## Searching crystals that contain aluminium for a given longitudinal speed of sound

We look among 10 crystals that contain aluminium for one whose longitudinal speed of sound is 6.2 km/s, to within 0.1 km/s. Each candidate is calculated separately with SevenNet-l3i5 in SevenNet 0.13.0. From earlier calculations, the mean nearest-neighbour distance of each candidate is already known:

| candidate | structure | mean nearest-neighbour distance (Å) |
|---|---|---|
| Al5GaSb3As3 | Pm | 2.56 |
| Al2RuBiO6 | R3 | 1.95 |
| Al3SbAs2 | Cm | 2.54 |
| AlB2SbP2 | P3m1 | 2.12 |
| Na6ZnAlSn | C2/m | 2.97 |
| Al4CuAg | P4/mmm | 2.54 |
| Al4Co3Ni2Ru3 | P2/m | 2.49 |
| Al3FeCo2Ni2 | I4mm | 2.46 |
| AlGaIn4Bi4P2 | C222 | 2.73 |
| GaAlSb2 | Pmn2_1 | 2.68 |

For crystals that contain aluminium, earlier results point one way: a larger mean nearest-neighbour distance mostly comes with a lower longitudinal speed of sound. The choice of candidate follows this.

First candidate: AlB2SbP2. Its longitudinal speed of sound comes out at 6.4 km/s. Too high. So next a crystal with a larger mean nearest-neighbour distance: Al3FeCo2Ni2, whose mean nearest-neighbour distance is 2.46 Å. It gives 6.2 km/s. So this is the crystal we were looking for.